This search looks for the biaxial strain in the (0001) plane that gives ZnS (wurtzite) a mean nearest-neighbour distance of 2.341 Å, within 0.001 Å. Each run is a calculation with Stillinger-Weber in LAMMPS. The calculations could be run only at -2.4, -1.6, -0.8 and 0 %.

The search begins at -2.4 %, which gives 2.321 Å. The result is too low. Basic physics says that stretching a crystal usually moves its atoms apart. This makes -0.8 % the sensible next setting. It returns 2.333 Å. Drawing a straight line through the last two results points to about +0.27 %. The closest setting we can use is 0 %. It gives 2.341 Å. That counts as a match for 2.341 Å. The search stops after three runs.